**Finding a target formation energy among crystals of space group P2/m that contain tin**

Among 16 crystals of space group P2/m that contain tin, I searched for one with a formation energy within 0.02 eV/atom of -0.17 eV/atom, calculating the candidates one at a time with PET-OMat-S in UPET. Earlier calculations give the mean nearest-neighbour distance of all candidates, as listed below.

\begin{tabular}{lr}
\hline
candidate & mean nearest-neighbour distance (Å) \\
\hline
CsRbCdSnI6 & 3.227 \\
PdSnTe2S2 & 2.614 \\
InAgAu2Sn4 & 2.859 \\
Au3PdSn4 & 2.801 \\
Au3SnSb & 2.829 \\
Ge2Sn4Se3S3 & 2.890 \\
GeSnSb4Se8 & 2.717 \\
CoNiCuAgSn4 & 2.594 \\
Sn6TeSe2S3 & 2.968 \\
AgAu3Sn4 & 2.845 \\
Co2CuAgSn4 & 2.599 \\
Sn3Pb5Se8 & 3.050 \\
Cd2Sn4Se3S3 & 2.877 \\
Ni3AuSn4 & 2.583 \\
CuAu3Sn4 & 2.770 \\
Sn4Te2SeS & 3.035 \\
\hline
\end{tabular}

For crystals of space group P2/m that contain tin, earlier results indicate that a larger mean nearest-neighbour distance mostly goes with a smaller value of formation energy, and I chose the candidates with this in mind.

For the first candidate, Sn3Pb5Se8, the formation energy is -0.52 eV/atom. That is too low, so I turned next to a crystal with a smaller mean nearest-neighbour distance: Au3SnSb, whose mean nearest-neighbour distance is 2.829 Å. It gives -0.08 eV/atom. A straight line through the last two results puts the target at a mean nearest-neighbour distance of about 2.874 Å. Of the remaining candidates, Cd2Sn4Se3S3 comes nearest, at 2.877 Å. It gives -0.43 eV/atom. The linear estimate from the last two results is a mean nearest-neighbour distance of about 2.841 Å. Among the remaining crystals, AgAu3Sn4 with 2.845 Å is nearest, and its result is -0.16 eV/atom. I therefore take this crystal as the answer to the search, after four runs in total.